## Target volume per atom of Al (P6_3/mmc): scan over biaxial strain in the (0001) plane

We searched for the biaxial strain in the (0001) plane that brought the volume per atom of Al (P6_3/mmc) to 16.688 Å³, within 0.020 Å³, using PBEsol calculations in VASP. The available settings were 0, +1, +2 and +3 %, and no runs were made at other values.

The search began with a run at +1 % and a result of 16.501 Å³. The next setting followed from physics: stretching a crystal usually gives it more volume. As the value was too low, we ran +2 %, which gave 16.653 Å³. The change was in the right direction but too small, so we went on to +3 % and obtained 16.744 Å³. The search ended without a match. Between +2 % and +3 %, which are neighbours among the available settings, the result crossed 16.688 Å³, yet neither value was close enough. Of the two, +2 % was closer with 16.653 Å³. Interpolating linearly gave an estimate of about +2.4 %.